To pin down the biaxial strain in the (111) plane at which InAs (zinc blende) had a mean nearest-neighbour distance of 2.6122 Å, within 0.0010 Å, a series of PBEsol+D3(BJ) runs was made in SIESTA 5.4.2. Only a fixed set of settings was available for the simulations: -1.2, 0, +1.2 and +2.4 %.

The search began at 0 %, which gave 2.6284 Å. With the current value too high, the search drew on a basic fact: stretching a crystal usually moves its atoms apart. Following it, the next run was made at −1.2 % and gave 2.6117 Å.

That was close enough to 2.6122 Å, and the search ended after two runs. Interpolated from the runs, the setting for exactly 2.6122 Å came out at about −1.16 %.